## Finding the share of Zr replaced by Pt that gives Zr3Se2S4 (single layer) a chosen mean nearest-neighbour distance

Our question: at what share of Zr replaced by Pt does the mean nearest-neighbour distance of Zr3Se2S4 (single layer) reach 2.506 Å, within 0.006 Å? We answer it with GFN1-xTB calculations in tblite. Keep in mind that we cannot pick any setting we like. Runs exist for 0, 33.3, 66.7 and 100 % and nothing else.

The first run is at 66.7 %. It gives 2.489 Å.

We are too low, and one point says nothing about the slope. Next we run at 33.3 %, and get 2.520 Å.

Neither 33.3 % nor 66.7 % works. They are neighbouring settings, and the target of 2.506 Å lies between their results, but outside the tolerance of each. The best we can offer is 33.3 %, with 2.520 Å. A straight line between the two points crosses the target at about 48 %.